Among 10 crystals that contain sulfur, we seek one whose density is 7.4 g/cm³, to within 0.1 g/cm³. Each candidate is calculated in turn with PBE, using VASP. The known values of the mean atomic mass for the candidates are given in the following table.

```
candidate          mean atomic mass (u)
HfSnS4 (P-4m2)                       71
SrLi2SnS4 (I-42m)                    44
Li4GeS2O2 (Cmcm)                     22
InAuS2 (C2/m)                        94
Ag2GePbS4 (C2/m)                     78
Zn5CdSe3S3 (P3m1)                    64
VSnS4 (Imma)                         50
Mg2ZnCdS4 (P3m1)                     44
Ni3Sn2S2 (R-3m)                      68
Pb2BiAsS6 (C2/m)                     89
```

Earlier results for crystals that contain sulfur show that those with a higher mean atomic mass mostly have a higher density as well. This guides the choice of the next candidate.

The first candidate is Ni3Sn2S2. Its density comes out as 6.8 g/cm³.

Since the value is too low, the next candidate should have a higher mean atomic mass. We choose Ag2GePbS4 (78 u), which gives 6.4 g/cm³.

Contrary to the guide, the value for Ag2GePbS4 departs from the target. The mean atomic mass does not account for everything, and the search is continued. Since the value is too low, the next candidate should have a higher mean atomic mass. We choose Pb2BiAsS6 (89 u), which gives 5.9 g/cm³.

For Pb2BiAsS6, the value moved away from the target rather than toward it. The mean atomic mass is therefore not the only factor, and the search goes on. Since the value is too low, the next candidate should have a higher mean atomic mass. We choose InAuS2 (94 u), which gives 7.4 g/cm³.

The value is within the tolerance of the target, and this crystal is the one sought.